Screening crystals of three elements for a target formation energy

My aim is a crystal among 14 crystals of three elements with a formation energy of -2.555 eV/atom, give or take 0.090 eV/atom. I run PBE calculations in GPAW for one candidate after another. For each candidate, the mean nearest-neighbour distance from earlier calculations is listed below.

| candidate | structure | mean nearest-neighbour distance (Å) |
|---|---|---|
| BeSiN2 | Pna2_1 | 1.760 |
| ZnCd5O6 | C2/m | 2.291 |
| ScVSi4 | F222 | 2.561 |
| ZnPtSe2 | C2/m | 2.438 |
| Sc3InC | Pm-3m | 2.462 |
| GaIn5As6 | Cm | 2.599 |
| InAlSb2 | R3m | 2.732 |
| Zr4Si3Ge | P2/m | 2.732 |
| LaY3O6 | R3 | 2.257 |
| LuGaSb | Imma | 2.808 |
| HfWO5 | Pm | 1.902 |
| Mg6TeS5 | P3m1 | 2.489 |
| Ti2SiGe | P2/m | 2.623 |
| SrZnPt | Ima2 | 2.760 |

Earlier results for crystals of three elements indicate that the formation energy tends to be higher when the mean nearest-neighbour distance is larger, so I chose candidates with this in mind.

1. First I calculated ScVSi4, and the formation energy is -0.371 eV/atom.
2. Since the result is too high, I moved to HfWO5, whose mean nearest-neighbour distance is smaller at 1.902 Å. The result is -2.597 eV/atom.

This crystal is the one that matches the target of -2.555 eV/atom, so the search is complete.